# Finding the biaxial strain in the (0001) plane that gives MgCdSn2O6 (R3) the wanted band gap

We seek the biaxial strain in the (0001) plane at which MgCdSn2O6 (R3) attains a band gap of 1.558 eV to within 0.010 eV, determining it through PBEsol+D3 calculations in SIESTA. The structures had been optimised beforehand with PBEsol, a different method from that of the present calculations. Calculations are available only at -1, -0.5, 0, +0.5 and +1 %, so the answer has to be drawn from these settings.

A calculation at 0 % provides the starting value of 1.637 eV. Being too high, the value calls for a second run to find the direction, and at -0.5 % this yields 1.688 eV. The last two results, joined by a straight line, point to a setting of about +0.77 %. The nearest one, +1 %, gives 1.524 eV. Drawing a straight line through the last two points suggests roughly +0.69 %, so the run is made at the nearest setting, +0.5 %, which yields 1.582 eV. No available setting satisfies the target of 1.558 eV. The results for the adjacent settings +0.5 % and +1 % lie on either side of it without coming within the tolerance, and the nearer of them, +0.5 %, gives 1.582 eV. Interpolating linearly between the two suggests that the target would be reached at about +0.71 %.

All of the runs mentioned in this section appear in the table below, listed in the order they were performed.

| strain (%) | band gap (eV) |
|---|---|
| 0 | 1.637 |
| -0.5 | 1.688 |
| 1 | 1.524 |
| 0.5 | 1.582 |